Which strain along [100] under uniaxial stress gives Ca6SiGeO2 (Imm2) a volume per atom of 21.431 Å³? The tolerance is 0.020 Å³. Runs with PBE in VASP 6.6.1 settle this. Only the settings 0, +0.8, +1.6 and +2.4 % are available for runs.

The search starts at 0 %. The value there is 21.248 Å³. The result up to now is too low. The relevant fact is that stretching a crystal usually gives it more volume. This points toward +0.8 %. At +0.8 % the value is 21.360 Å³. Drawing a straight line through the last two results gives about +1.31 %. The closest setting available is +1.6 %. It yields 21.472 Å³. Between +0.8 % and +1.6 % there is no further setting. Their results enclose the target of 21.431 Å³. Each misses the tolerance. The best available result is 21.472 Å³, from +1.6 %. Interpolating linearly gives about +1.31 % for the target.